Tuning the minimum direct gap of Mg3Zn3Se5S (Cm) by biaxial strain in the (001) plane

The biaxial strain in the (001) plane is sought at which the minimum direct gap of Mg3Zn3Se5S (Cm) comes to 1.48 eV, within 0.01 eV. The minimum direct gap is calculated with LDA in SIESTA 5.4.2. Restriction: the setting is limited to 0, +0.75, +1.5 and +2.25 %.

Starting at 0 %: 1.75 eV. Since the first run already sat at an end of the range and came out too high, every remaining candidate lies on one side of it. Next: +1.5 %. Result: 1.58 eV. By a straight line through the last two points, the target lies at about +2.38 %. Next run at +2.25 %, the nearest possible setting, gives 1.48 eV. The target is 1.48 eV, and this result is within the tolerance. Total: three runs.